Among 9 crystals of space group P-62m that contain oxygen, we look for one with a lattice parameter c of 3.10 Å ± 0.01 Å. Candidates are calculated one by one with PBE+U in VASP 6.6.1.

The table lists the known mean atomic mass of each candidate.

```
candidate,mean atomic mass (u)
Rb3Ta3Co2O12,55.46
Ba3Cr3B2O12,39.08
K3Nb3Co2O12,35.29
Ba3V3C2O12,39.04
Cs3V3B2O12,38.26
Ca5Mn4O12,29.15
Sr3Mn3B2O12,32.06
Ba3Mn3Fe2O12,44.02
K3V3B2O12,24.19
```

The choice uses a trend from earlier results for crystals of space group P-62m that contain oxygen: where the mean atomic mass is higher, the lattice parameter c is mostly larger. The first candidate is Ba3Cr3B2O12. Its lattice parameter c comes out as 3.79 Å. The result is above the target. A lower mean atomic mass is needed, so Ca5Mn4O12 (29.15 u) comes next and gives 3.10 Å. This is the crystal sought, and the search stops here after two runs.